Using VASP and PBEsol, a series of runs was performed on SrSn2As2 (R-3m) to locate the biaxial strain in the (0001) plane at which its maximum zone-centre phonon frequency without LO shift equals 192.2 cm⁻¹ within 0.5 cm⁻¹. Only the following settings can be computed: -1.6, -0.8, 0, +0.8 and +1.6 %.

Starting at 0 %, the calculation returns 191.3 cm⁻¹. The value is too low. To establish which way to move, a further run is made at -1.6 %, with the result 196.2 cm⁻¹.

Since the target falls between the values found at -1.6 % and 0 %, -0.8 % is chosen next. The result is 192.5 cm⁻¹. The result is within the tolerance, so no further runs are needed. The search required three runs in total.

All of the runs discussed so far are collected in the table below, in chronological order.

```
strain (%)  max. phonon at Γ, no LO shift (cm⁻¹)
0                                          191.3
-1.6                                       196.2
-0.8                                       192.5
```